We sought which of 13 films with (110) faces has an ionisation energy of 6.0 eV, within 0.2 eV, calculating the ionisation energy one candidate at a time with LAK in VASP. Prior to these calculations, all structures were relaxed with r2SCAN. Earlier calculations provide the band gap for every candidate, as summarized below.

| candidate | crystal structure | film | band gap (eV) |
|---|---|---|---|
| TiCoSb(110) | half-Heusler | 12.5 Å | 0.39 |
| InAgSe2(110) | I-42d | 8.6 Å | 1.60 |
| BSi2As(110) | I-42d | 3.6 Å | 0.45 |
| SrSe(110) | rock salt | 13.2 Å | 2.39 |
| GaP(110) | zinc blende | 9.6 Å | 1.58 |
| ZnTe(110) | zinc blende | 17.1 Å | 2.21 |
| HfSnO4(110) | I4_1md | 4.8 Å | 2.96 |
| ZnS(110) | zinc blende | 3.9 Å | 3.42 |
| BeSiAs2(110) | I-42d | 3.8 Å | 1.63 |
| SrCaTe2(110) | P4/mmm | 12.9 Å | 2.35 |
| BAs(110) | zinc blende | 8.4 Å | 0.87 |
| TaAlO4(110) | I4_1md | 9.2 Å | 3.75 |
| ZnO(110) | rock salt | 9.1 Å | 0.54 |

In earlier results for films with (110) faces, crystals with a larger band gap mostly had a higher ionisation energy as well, which guides the selection here.

1. For the first candidate, TaAlO4(110), the calculation gives 8.4 eV.
2. Being too high, this led us to a candidate with a smaller band gap, namely BeSiAs2(110) (1.63 eV), for which the calculation gives 5.9 eV.

With this result, the search has found the crystal it was looking for, after two runs.